# Finding the pressure that gives HfSn2S6 (C2/m) a chosen density

The task is to find the pressure at which HfSn2S6 (C2/m) has a density of 5.67 g/cm³, to within 0.03 g/cm³. The calculations use PET-OMat-S+D3(BJ) in UPET 0.3.1. Only the following settings are available for runs: 0, 1.5, 3, 4.5 and 6 GPa.

We begin at 0 GPa and obtain 5.02 g/cm³. Our current result is too low. We know that pressure raises the density, and this tells us to move to 1.5 GPa. There the value is 5.23 g/cm³. If the value changes linearly, the target lies at about 4.6 GPa. So we take 4.5 GPa, the nearest setting, and find 5.55 g/cm³. The linear estimate from the last two runs is about 5.6 GPa. The nearest setting we can use is 6 GPa, and it yields 5.68 g/cm³. We have reached the target of 5.67 g/cm³ within the tolerance, which ends the search.